# CoNiSi4 (I4_1/amd): adjusting strain along [110] under uniaxial stress to reach a target uniaxial stress

We look for the strain along [110] under uniaxial stress that brings the uniaxial stress of CoNiSi4 (I4_1/amd) to 2.938 GPa, within 0.300 GPa, calculating each setting with MACE-MPA-0 in MACE 0.3.16. The settings available for the runs are -1.6, -0.8, +0.8 and +1.6 %, and no others.

The search opens with a run at -0.8 %, which gives -1.540 GPa. The current value is too low. From physics, more stretching needs more tensile stress. That points us to +1.6 %, and the run gives 3.013 GPa. This meets the target of 2.938 GPa within the tolerance. The search is complete.